# Finding a target maximum zone-centre phonon frequency without LO shift for SrO2 (Cmcm) by varying the biaxial strain in the (001) plane

We want to find the biaxial strain in the (001) plane at which SrO2 (Cmcm) has a maximum zone-centre phonon frequency without LO shift of 900 cm⁻¹, allowing 1 cm⁻¹ either way. Each run is a calculation with PBEsol in VASP 6.6.1. Runs are available at -1, 0, +1 and +2 % and at no other settings.

To begin, we try -1 %. The result is 911 cm⁻¹. The value from the first run, made at the end of the range, is too high. The remaining settings all lie on one side, so +1 % comes next. It yields 891 cm⁻¹. Drawing a straight line through the last two results, we expect the target near +0.1 %. We run at 0 %, the closest setting we can use, and get 900 cm⁻¹. This result is close enough to the target, so the search stops after three runs.

To close this part, the following table gathers all the runs in the order they were carried out.

```
strain (%)  max. phonon at Γ, no LO shift (cm⁻¹)
-1                                           911
1                                            891
0                                            900
```